One by one, 17 crystals of space group C2/m can be calculated with PBE0 in VASP 6.6.1. The question is which of them has a band gap of 3.64 eV, within 0.20 eV. These calculations start from structures that had already been relaxed with PBE.

The mean atomic mass of every candidate is already known and listed below.

```
candidate   mean atomic mass (u)
Nb2O5                      37.97
NaZr2BiO6                  51.04
Mg5Te3Se2                  66.23
TaPb2AsS6                  86.26
Sc2S3                      37.22
LiCuO2                     25.62
Mg5ZnO6                    23.57
ZrSi3O8                    25.29
V2Mn2O7                    29.43
ScTaPb2S6                  83.27
TaPb2BiS6                  99.67
TiTlPSe5                   84.76
AlGaCu2O4                  35.97
Sc3AlIn2N6                 39.63
TiSi3O8                    21.68
YSc2Al2N5                  30.28
NaTi2BiO6                  42.37
```

A pattern from earlier results for crystals of space group C2/m helps here: those whose mean atomic mass is higher mostly have a band gap that is smaller. The search starts with TaPb2BiS6, whose band gap turns out to be 1.73 eV. The result lies below the target. We move to a crystal with a lower mean atomic mass, Mg5Te3Se2 (66.23 u), and get 2.16 eV. The result is too low. Aiming higher, we pick a candidate with a lower mean atomic mass, namely Sc3AlIn2N6 with 39.63 u, and obtain 3.57 eV. This is the crystal the search was looking for, found after three runs.